Setting the surface energy of WMoSi4 (Cmmm) through adjustment of the thickness of a film with (010) faces

For WMoSi4 (Cmmm), the thickness of a film with (010) faces is sought at which the surface energy equals 2.731 J/m² within 0.002 J/m². The search uses PBEsol as implemented in Quantum ESPRESSO. The set of permitted settings is limited to 3.9, 7.8, 11.7 and 15.6 Å, and any run must use one of these.

The first run, at 3.9 Å, gives 2.642 J/m². The first run was made at one end of the range of settings, and its value came out too low. Only settings on one side of it therefore remain, so 7.8 Å was run next, giving 2.666 J/m². The last step went the right way but not far enough, so the next run is at 11.7 Å, further on. It gives 2.726 J/m². Still short of the target, though heading the right way, so the next run goes on to 15.6 Å. The result is 2.730 J/m². That lies within tolerance of the target of 2.731 J/m², and the search stops after four runs.

For reference, the runs are summarised below in the sequence in which they were made.

| thickness (Å) | surface energy (J/m²) |
|---|---|
| 3.9 | 2.642 |
| 7.8 | 2.666 |
| 11.7 | 2.726 |
| 15.6 | 2.730 |